**Matching a required minimum direct gap among crystals that contain carbon**

Of 12 crystals that contain carbon, one is sought whose minimum direct gap comes to 2.12 eV, within 0.09 eV. Each candidate is calculated in turn with PBEsol in FLEUR MaX-R8.1. Relaxation of the crystal structures was done first, with r2SCAN.

For each candidate, the mean atomic mass is already available:

```
candidate           mean atomic mass (u)
HfC (P6_3mc)                       95.25
ScGa3C3 (P6_3/mmc)                 41.45
Al4CN2O (I-42m)                    20.49
SiC (zinc blende)                  20.05
In4SeC2S (I-4)                     74.29
SiC (P3m1)                         20.05
SnC (wurtzite)                     65.36
TiSiC2 (P3m1)                      24.99
YAlCO (P6_3mc)                     35.97
TiC (zinc blende)                  29.94
YInCO (P6_3mc)                     57.93
ZrSiC2 (R3m)                       35.83
```

Among crystals that contain carbon, a higher mean atomic mass has mostly gone with a smaller minimum direct gap in earlier results, and the search uses this as a guide.

1. The first candidate is SiC (P3m1), with a minimum direct gap of 2.75 eV.
2. The value is too high. With a higher mean atomic mass of 35.97 u, YAlCO is next and gives 2.07 eV.

The result lies within the tolerance, so this crystal is the one sought. The search took two runs.